### The hunt for a set band gap among crystals that contain antimony

The search here runs through 8 crystals that contain antimony, looking for a band gap of 2.44 eV within 0.04 eV. Each candidate is calculated in turn with B3LYP, using VASP 6.6.1. Structural relaxation was done beforehand, with HSE06. For every candidate, the mean atomic mass is known in advance, as follows.

```
candidate	structure	mean atomic mass (u)
Al4GaSb3P2	Imm2	60
Ga4SbP3	P6_3mc	62
GaSb	wurtzite	96
Al4GaSb2AsP2	C2	56
Ga2SbP	Pmc2_1	73
Al8Ga2Sb5AsP4	C2	58
Ga8Sb7P	P3m1	90
Al8Ga2SbAs5P4	C2	49
```

Earlier results for crystals that contain antimony show that those with a higher mean atomic mass mostly have a smaller band gap, which helps guide the choice.

A calculation for Al4GaSb3P2 opens the search and yields 1.77 eV.

Below the target, then. Next in line is Al8Ga2SbAs5P4, chosen for its lower mean atomic mass of 49 u, and it gives 2.43 eV.

This is the crystal the search was looking for, found after two runs.